### Tuning the volume per atom of WP2 (C2/m) by biaxial strain in the (010) plane

Goal: find the biaxial strain in the (010) plane at which the volume per atom of WP2 (C2/m) reaches 14.88 Å³, within 0.01 Å³. Calculated with SevenNet-0 in SevenNet 0.13.0. Settings are limited to -0.5, 0, +0.5 and +1 %. Other values cannot be run.

Run 1, at +0.5 %, gives 14.91 Å³. So far the value is too high. We know that stretching a crystal usually gives it more volume. That points to -0.5 %, which gives 14.84 Å³. A line through the last two points hits the target near +0.07 %. Closest option is 0 %. Got 14.88 Å³. Close enough to 14.88 Å³. Search done after three runs.